The question is which of 10 crystals of space group C222 has an effective electron mass of 0.62 mₑ, within 0.01 mₑ. We calculate the effective electron mass with PBEsol in VASP, one candidate at a time.

We start from the band gap of each candidate, which earlier calculations provide:

```
candidate     band gap (eV)
Si2CO6                 5.87
Y3AlGa2In2N8           0.85
ZrSi4GeO12             4.60
Ge2CO6                 3.45
ZrHfSi2Se8             0.56
Zr3TiO8                2.95
ZrGe3O8                2.56
Al3AsP2                1.21
Sn2CO6                 1.70
Zr3HfO8                3.97
```

A useful guide comes from earlier results for crystals of space group C222: where the band gap is larger, the effective electron mass is mostly larger as well.

A first run for ZrGe3O8 yields 0.39 mₑ. Since the value is too low, we picked Zr3HfO8, which has a larger band gap of 3.97 eV. The result is 0.61 mₑ. This crystal meets the target within the tolerance, so no further candidates were needed after two runs.